Target: density of Sc4AlN5 (Immm) equal to 4.229 g/cm³ ± 0.007 g/cm³, varying the biaxial strain in the (010) plane. Method: PBEsol, run in Quantum ESPRESSO 7.5. Runs can be performed at 0, +0.8, +1.6 and +2.4 %, and at no other setting.

Run 1: at +2.4 %, result 4.179 g/cm³. It is known that stretching a crystal usually lowers its density. With the present value too low, the next run uses +0.8 % and gives 4.275 g/cm³. A straight line through the two most recent runs puts the target at roughly +1.57 %. The next run uses +1.6 %, the closest possible setting, and yields 4.227 g/cm³. The tolerance is met, and no further runs are needed. The search took three runs.